This search looks for the strain along [100] under uniaxial stress that brings the uniaxial stress of ZnCdO2 (P-4m2) to -0.36 GPa, to within 0.09 GPa, using revPBE+D3 calculations in SIESTA 5.4.2. The workflow accepts -1.5, -0.75, +0.75 and +1.5 % as settings and no others.

A first calculation at +1.5 % gives 0.85 GPa. It is known that more stretching needs more tensile stress. As the value so far is too high, -0.75 % is the appropriate next setting. It yields -0.42 GPa. With -0.42 GPa at -0.75 %, the target of -0.36 GPa is met after two runs. By interpolation, the setting for exactly -0.36 GPa is about -0.644 %.